Finding the biaxial strain in the (100) plane at which PbS2 (I4/mcm) reaches a target in-plane stress

Calculations with PBEsol in VASP are used to locate the biaxial strain in the (100) plane at which PbS2 (I4/mcm) has an in-plane stress of 0.63 GPa, within 0.06 GPa. Calculations are available only at -1, -0.5, +0.5 and +1 %.

The first run, at +0.5 %, gives 0.29 GPa.

It is known that more stretching needs more tensile stress. Given a result that is too low, the search continued with +1 %, which gave 0.59 GPa. The value falls within the tolerance, which ends the search after two runs.